Using VASP 6.6.1 at the PBEsol level, I search for the biaxial strain in the (11-20) plane that brings the density of Sc2FeBiO6 (R3) to 5.94 g/cm³, with a tolerance of 0.02 g/cm³. For this question I was limited to 0, +1.5, +3 and +4.5 %.

My first run, at 0 %, gives 6.19 g/cm³. At this point my result was too high. It is known that stretching a crystal usually lowers its density, so the next setting I chose was +3 %, and it yielded 6.00 g/cm³.

Following a straight line through the last two runs, the target should lie near +3.9 %. The nearest available setting, +4.5 %, gives 5.90 g/cm³. I could not find a setting that reaches 5.94 g/cm³ within the tolerance. The neighbouring settings +3 % and +4.5 % bracket the target, yet both miss it. I report +4.5 % as the closest, at 5.90 g/cm³, and a straight line between the two results crosses the target at roughly +3.9 %.

The table below lists all runs described above, in the order in which I performed them.

| strain (%) | density (g/cm³) |
|---|---|
| 0 | 6.19 |
| 3 | 6.00 |
| 4.5 | 5.90 |